### Among crystals of three elements, one with the right minimum direct gap

To find which of 15 crystals of three elements reaches a minimum direct gap of 5.71 eV, to within 0.20 eV, the candidates go through r2SCAN calculations in GPAW one at a time.

Each candidate's formation energy has been calculated before. The values are as follows.

```
candidate         formation energy (eV/atom)
AgInTe2 (P-4m2)                        -0.37
Si3GeO8 (Fmm2)                         -2.57
Li2HCl (R-3m)                          -1.17
K2SnBr6 (Fm-3m)                        -1.48
InSbO4 (P3_121)                        -1.38
RbKS3 (Cmc2_1)                         -0.99
SiGeO4 (Pnc2)                          -2.25
CsTlCl3 (Fm-3m)                        -1.57
Pb2TeSe (P4/mmm)                       -0.55
Sc4InN5 (C2/m)                         -1.72
Ga2PbTe4 (Cccm)                        -0.42
Cs2IBr (Heusler)                       -2.01
Mg3Zn5O8 (Pm)                          -2.08
CaAs2C (R-3m)                           0.12
Zr3Ge3N8 (R3)                          -0.77
```

Among crystals of three elements, a higher formation energy has mostly gone with a smaller minimum direct gap in earlier results, and the search uses this to pick candidates.

Calculated first, Li2HCl yields a minimum direct gap of 4.65 eV. The result lies below the target. We move to a crystal with a lower formation energy, CsTlCl3 (-1.57 eV/atom), and get 1.81 eV. Here the rule of thumb fails: CsTlCl3 takes the result away from the target. Clearly the formation energy is not the whole story, and the search goes on. Since the result is too low, the search turns to Si3GeO8, whose formation energy is lower at -2.57 eV/atom. Its result is 5.59 eV. That matches the target of 5.71 eV within the tolerance, so the search ends with this crystal.